Controlling the lattice parameter c of MgGa2SiO6 (P-6m2) with the pressure

For MgGa2SiO6 (P-6m2), we look for the pressure that brings the lattice parameter c to 11.592 Å, allowing a tolerance of 0.010 Å. Each run is a PBE calculation in Quantum ESPRESSO 7.5. We are restricted here to a fixed set of settings, namely 0, 1.5, 3 and 4.5 GPa.

At 0 GPa, the first calculation yields 11.879 Å. We know that pressure usually shortens the lattice parameters. With the current value too high, this points to 3 GPa as the next setting, and the run there gives 11.675 Å. A straight line through the last two runs reaches the target at about 4.2 GPa. The nearest setting available is 4.5 GPa, which gives 11.596 Å. That lies close enough to the target of 11.592 Å, and the search is complete after three runs.